The density of ZrHf3O8 (P1) is to be brought to 9.457 g/cm³, within 0.009 g/cm³, by a suitable choice of biaxial strain in the (001) plane. The calculations use PBEsol in VASP. For this question the available settings are 0, +0.5, +1 and +1.5 %. No other values can be computed.

A first run is made at 0 %. It gives 9.519 g/cm³. Here the value is too high, and stretching a crystal usually lowers its density. This points to +1 % as the next setting, which yields 9.396 g/cm³. Drawing a straight line through the two latest points puts the target at roughly +0.50 %. At +0.5 %, the nearest available setting, the result is 9.457 g/cm³. This meets the target of 9.457 g/cm³ within the tolerance, and no further runs are needed.

The runs described so far are gathered below, listed in the order in which they were performed.

| strain (%) | density (g/cm³) |
|---|---|
| 0 | 9.519 |
| 1 | 9.396 |
| 0.5 | 9.457 |